Finding the share of Pd replaced by Ir that gives Pd (fcc) a chosen Poisson's ratio

At what share of Pd replaced by Ir does the Poisson's ratio of Pd (fcc) reach 0.419, to within 0.010? We answer this with calculations using PET-OMAD-S in UPET 0.3.1. The choice is restricted to 0, 25, 50, 75 and 100 %, since these are the only settings at which a run can be made.

The search opens with a run at 25 %, which gives 0.317. The value is too low, but from one run we cannot tell the direction. So we try 50 %, which gives 0.301. Wrong direction, then. At 0 %, on the other side, the result is 0.425. This meets the tolerance, and no further runs are needed.